Target for ZrHf3O8 (I-42m): mean nearest-neighbour distance of 1.9944 Å, tolerance 0.0080 Å. The setting varied is share of Hf replaced by Ti. Calculations use PBE in GPAW 26.7.0. The grid of settings is fixed at 0, 33.3, 66.7 and 100 %, so every run has to use one of these.

Starting at 100 %: 1.9066 Å. Run one sat at the edge of the available settings and came out too low. With one side left to search, 66.7 % is next. Result: 1.9079 Å. Still short of the target. Further on, at 33.3 %: 1.9907 Å. That meets the target of 1.9944 Å within tolerance. Search closed after three runs.